### Finding the strain along [001] under uniaxial stress at which Co3NiSi8 (Pmmm) reaches the wanted volume per atom

For Co3NiSi8 (Pmmm), I look for the strain along [001] under uniaxial stress at which the volume per atom comes to 12.99 Å³, within 0.01 Å³, using PBE in VASP. The available runs cover 0, +1, +2 and +3 %, with nothing in between.

At 0 %, the first run comes out at 12.89 Å³.

So far the value comes out too low. I choose +1 % next because stretching a crystal usually gives it more volume, and it gives 12.94 Å³.

Drawing a straight line through the last two results, I expect the target near +2.0 %. I run the nearest available setting, +2 %, and get 12.99 Å³.

It falls within the tolerance, which ends the search after three runs.